Search for a wanted maximum zone-centre phonon frequency without LO shift among crystals of space group P3m1

Which of 12 crystals of space group P3m1 has a maximum zone-centre phonon frequency without LO shift of 151.18 cm⁻¹, within 20.00 cm⁻¹? To answer this, the maximum zone-centre phonon frequency without LO shift is calculated with MACE-MPA-0 in MACE for one candidate after another. The following table gives the mean atomic mass of every candidate. These values are known beforehand.

```
candidate,mean atomic mass (u)
HfTiGeO6,43.89
In2AgAuPd2,124.55
BeCd3Se2S2,71.04
ZrNbSnO6,44.31
Al2Ni2Cu,46.98
GdLuO3,76.04
CoIrRu2,113.32
GaInAsP,72.61
Hg2TeSe,151.94
MnCd3As2I2,99.48
CaZn2AsP,55.35
TiVCN,31.21
```

Since earlier results for crystals of space group P3m1 mostly pair a higher mean atomic mass with a lower maximum zone-centre phonon frequency without LO shift, the mean atomic mass of each candidate serves as a guide to its maximum zone-centre phonon frequency without LO shift.

1. A first calculation for GaInAsP gives a maximum zone-centre phonon frequency without LO shift of 299.15 cm⁻¹.
2. This is too high, so the next candidate has a higher mean atomic mass: MnCd3As2I2, whose mean atomic mass is 99.48 u. It gives 252.89 cm⁻¹.
3. Since the value is too high, the next choice is CoIrRu2, with a higher mean atomic mass of 113.32 u. The result is 237.81 cm⁻¹.
4. That is too high. A candidate with a higher mean atomic mass is needed, so In2AgAuPd2 (124.55 u) comes next and gives 145.87 cm⁻¹.

This crystal meets the requirement, and the search ends here.